Search over 9 crystals of space group I4/mmm for a band gap of 2.2 eV, within 0.1 eV. Method: PBE+D3(BJ). Program: Quantum ESPRESSO 7.5. One candidate per run. Structures were relaxed with PBEsol before these calculations. The table lists the mean atomic mass of all candidates, known beforehand.

```
candidate	mean atomic mass (u)
NaCuO	34
Bi2SO2	96
RbCuO	55
Rb2HgO2	81
Mg3Zn2O5	28
BaZn2As2	84
Bi2SeO2	106
In2AgSn2	115
KCuO	40
```

For crystals of space group I4/mmm, earlier results indicate that the band gap is mostly smaller where the mean atomic mass is higher. The search uses this to decide which candidate to try. Starting with BaZn2As2 gives a band gap of 0.0 eV. The result is below the target. Mg3Zn2O5 has a lower mean atomic mass (28 u) and is tried next. It gives 2.2 eV. That matches 2.2 eV. Search done after two runs.